The aim is to find the share of Ba replaced by Sr at which the density of Ba2H3Se6N (P-62m) equals 4.27 g/cm³, within a tolerance of 0.01 g/cm³. The calculations use r2SCAN in the unnamed plane-wave code. The set of settings at which calculations were possible is limited to 0, 25, 50, 75 and 100 %.

Calculated at 100 %, the value is 4.19 g/cm³.

A value that is too low at an extreme setting leaves only one direction open. Accordingly, 50 % was examined next, and it gave 4.24 g/cm³.

On a linear estimate from the last two points, the target should be reached at roughly 20 %. At 25 %, the nearest setting available, the calculation gives 4.27 g/cm³.

The target is thus reached within the tolerance, and the search ends here.